Search over biaxial strain in the (110) plane for a chosen density in AlFe (CsCl type)

This section records a search for the biaxial strain in the (110) plane that brings the density of AlFe (CsCl type) to 6.13 g/cm³, with a tolerance of 0.02 g/cm³. All runs use PBEsol in VASP. Calculations are available only at the following settings: -2, -1, 0, +1 and +2 %.

Starting at 0 %, the result is 5.97 g/cm³.

The next run uses −2 % and gives 6.14 g/cm³. This choice follows from the value so far being too low, since stretching a crystal usually lowers its density. The result agrees with the target of 6.13 g/cm³ within the tolerance, so the search stops here.